### Locating the pressure at which ZrMn4Al8 (I4/mmm) attains a given lattice parameter c

To establish the pressure that gives ZrMn4Al8 (I4/mmm) a lattice parameter c of 4.7844 Å (tolerance 0.0040 Å), a series of r2SCAN calculations was performed with VASP. Runs are available at 0, 2, 4, 6 and 8 GPa and at no other settings.

We began at 0 GPa, which yielded 4.8393 Å. The value obtained so far was too high. Since pressure usually shortens the lattice parameters, the next run used 4 GPa, which gave 4.8016 Å. A linear estimate based on the last two runs places the target near 5.8 GPa. We therefore calculated at 6 GPa, the closest available setting, and obtained 4.7845 Å. The result is within the tolerance, and no further runs were needed. In total the search took three runs.

The table below lists all runs described above in the order in which they were carried out.

| pressure (GPa) | c (Å) |
|---|---|
| 0 | 4.8393 |
| 4 | 4.8016 |
| 6 | 4.7845 |